Locating the biaxial strain in the plane normal to [001] at which ZrGe (Pnma) attains a given pressure

We sought the biaxial strain in the plane normal to [001] at which the pressure of ZrGe (Pnma) reaches 2.5 GPa to within 0.2 GPa, using PBE calculations in the unnamed code. Runs are available at -1.4, -0.86, -0.76 and +1.46 % and at no other settings.

The first run was performed at -0.86 % and gave 1.6 GPa.

The next setting, -1.4 %, was selected on physical grounds: the value so far was too low, and stretching a crystal lowers the pressure in it. This run gave 2.6 GPa. With this value inside the tolerance, the search was concluded.